Search among crystals of space group Pm for a given formation energy

Among 13 crystals of space group Pm, a crystal with a formation energy of -0.73 eV/atom is sought, within a tolerance of 0.03 eV/atom. Each candidate is calculated in turn, with PBE in VASP. From previous calculations, the following values of the volume per atom are known for the candidates.

| candidate | volume per atom (Å³) |
|---|---|
| Co5Ni3Si3Ge5 | 12.86 |
| Ti3Ni5P4 | 12.18 |
| BeCd2HgS4 | 22.83 |
| Zn2Cd2SeS3 | 23.90 |
| Bi2Sb2Te5Se | 34.74 |
| HfTa3Si3Ge | 16.16 |
| GaIn3P4 | 24.97 |
| Lu2Ni12AsP6 | 12.39 |
| GaIn3Sb4 | 34.83 |
| CoRu3Si4 | 13.22 |
| Au2PTe3I2 | 30.63 |
| NiPdPt6Si8 | 14.95 |
| GaIn3As4 | 28.12 |

In earlier work on crystals of space group Pm, crystals with a larger volume per atom have mostly shown a higher formation energy. The next candidate is chosen with this in mind. Starting with GaIn3P4, the result was -0.26 eV/atom. Too high. Following the rule of thumb, Ti3Ni5P4 was chosen next for its smaller volume per atom of 12.18 Å³, and it gave -0.93 eV/atom. The straight line through the two latest results met the target at a volume per atom of about 16.00 Å³, and HfTa3Si3Ge, at 16.16 Å³, was the nearest candidate left. It gave -0.41 eV/atom. Drawing a straight line through the previous two results pointed to a volume per atom of about 13.71 Å³. Among those left, CoRu3Si4 (13.22 Å³) was closest. Its result was -0.54 eV/atom. The result exceeds the target. The next candidate is therefore Lu2Ni12AsP6, whose volume per atom is smaller at 12.39 Å³. Its result was -0.74 eV/atom. The result matches the target of -0.73 eV/atom, so this is the crystal that was looked for. The search took five runs.